The question for AlNi (CsCl type) is at which biaxial strain in the (001) plane its strain normal to the plane reaches -1.768 %, within 0.200 %. We answer it with PET-OMat-S calculations in UPET. We can run the calculations at -1.5, -0.75, +0.75 and +1.5 % and at no other settings.

Starting point: -1.5 %, which gives 2.141 %.

So far the result is too high. We know that a crystal that is stretched in a plane usually gets thinner across it, so that points to +0.75 % as the next setting. It gives -0.939 %.

A straight line through the last two runs reaches the target at about +1.36 %. The nearest available setting is +1.5 %, which gives -1.831 %.

Good enough: it is inside the tolerance band around -1.768 %, so no further runs are needed.